# Finding the biaxial strain in the (010) plane at which W3MoS8 (Pmm2) reaches a set mean nearest-neighbour distance

The mean nearest-neighbour distance of W3MoS8 (Pmm2) should reach 2.4095 Å within 0.0005 Å. The biaxial strain in the (010) plane is varied to find the point. Method: GFN1-xTB, program: tblite. The choice is limited to -1.5, -1, -0.5 and 0 %. Runs at other settings are not possible.

The first run is at 0 %. It gives 2.4186 Å.
Stretching a crystal usually moves its atoms apart. The value so far is too high. So -1 % is tried next. It gives 2.4125 Å.
Drawing a straight line through the two latest runs points to about -1.49 %. So the next run is at -1.5 %, which gives 2.4095 Å.
This is close enough. The search is complete after three runs.